The aim is to find the biaxial strain in the (10-10) plane that brings the density of ZnHgS2 (P3m1) to 6.375 g/cm³ within 0.005 g/cm³, using PET-OMAD-S+D3(BJ) calculations performed in UPET 0.3.1. The available runs are restricted to the settings -1, -0.5, 0, +0.5 and +1 %.

A first calculation at 0 % gives 6.401 g/cm³.

As the current value is too high and stretching a crystal usually lowers its density, the search moves to +0.5 %. The result there is 6.375 g/cm³.

With this result the target of 6.375 g/cm³ is met within the tolerance, and the search ends.